Calculations with PBEsol, run in Quantum ESPRESSO, are used here to find the biaxial strain in the (0001) plane that brings the volume per atom of ZnSiN2 (P3m1) to 10.74 Å³ within 0.03 Å³. The search is confined to -2, -1, 0, +1 and +2 %, as these are the only settings at which runs can be made.

To begin with, a calculation at 0 % yields 10.42 Å³.

The result so far is too low, and physics points the way: stretching a crystal usually gives it more volume. Moving accordingly to +1 % gives 10.58 Å³.

Drawing a straight line through the last two results points to roughly +2.0 %. The closest setting on offer, +2 %, yields 10.74 Å³.

With that, the target of 10.74 Å³ is met within the tolerance after three runs.

The table below lists every run described above, in the order in which it was made.

```
strain (%)  volume per atom (Å³)
0                          10.42
1                          10.58
2                          10.74
```